# Identifying, among crystals that contain aluminium, a crystal of given effective hole mass

This search looks for a crystal with an effective hole mass of 0.73 mₑ, within 0.03 mₑ, among 14 crystals that contain aluminium. Each candidate is calculated separately with PBEsol as implemented in Quantum ESPRESSO 7.5.

Earlier calculations give the following values of band gap for the candidates.

```
candidate,structure,band gap (eV)
K2Al2Sb2O7,P-3m1,3.4
AlGa2AsP2,I-4m2,1.3
Al4As3P,P-43m,1.2
AlPSe4,I-4,1.1
SrHfAl2O6,I-42m,3.3
AlCdSbSe,R3m,0.4
YAl2In2N5,I-4m2,0.9
AlBi3O6,Imm2,1.2
Al2InBN4,P-42m,2.0
Al3Ga2InP6,Cm,1.4
La2ScAlO6,P4/mmm,2.9
AlIn3N4,Pm,0.4
AlIn3P4,Pm,1.1
ScAlAsN,P3m1,0.8
```

Within crystals that contain aluminium, earlier results associate a larger band gap mostly with a larger effective hole mass, which guides the choice. The first calculation, for AlCdSbSe, gives 0.15 mₑ. With the value too low, the next choice is Al4As3P, whose band gap of 1.2 eV is larger. The calculation gives 0.25 mₑ. This is below the target, so a crystal with a larger band gap is taken next: Al3Ga2InP6, with a band gap of 1.4 eV. It gives 0.29 mₑ. Since the value falls short of the target, the search moves to a larger band gap and takes Al2InBN4 (2.0 eV). Its result is 0.52 mₑ. The result is too low. The next candidate therefore has a larger band gap: La2ScAlO6, at 2.9 eV, which gives 0.75 mₑ. The result agrees with the target of 0.73 mₑ within the tolerance, and this crystal is therefore the one that was sought.